Among 10 crystals of space group I4mm, we look for one with a mean nearest-neighbour distance of 2.600 Å ± 0.030 Å. Candidates are calculated one by one with PBE in Quantum ESPRESSO 7.5. The mean atomic mass of each candidate is already known:

| candidate | mean atomic mass (u) |
|---|---|
| VW2Si5Ge | 70.2 |
| NaLiGaH2 | 20.3 |
| LaRhGe3 | 91.9 |
| WMoO5 | 51.4 |
| TaSiGe | 93.9 |
| KLi2AuO2 | 47.0 |
| LaInPdO4 | 60.6 |
| GaIn4As4P | 86.0 |
| NiCu3Ru | 70.1 |
| WSiO5 | 41.7 |

In earlier results for crystals of space group I4mm, mean atomic masses and mean nearest-neighbour distances mostly rise together. A higher mean atomic mass thus suggests a larger mean nearest-neighbour distance.

1. TaSiGe is calculated first and gives 2.732 Å.
2. Too high, so next a crystal with a lower mean atomic mass: GaIn4As4P, at 86.0 u. It gives 2.743 Å.
3. GaIn4As4P moved the result away from the target, against the rule of thumb. So mean atomic mass is not all that counts. The search continues. Since the value is too high, the next candidate has a lower mean atomic mass: VW2Si5Ge, with 70.2 u. Result: 2.597 Å.

With this result the target 2.600 Å is met, and this crystal is the answer.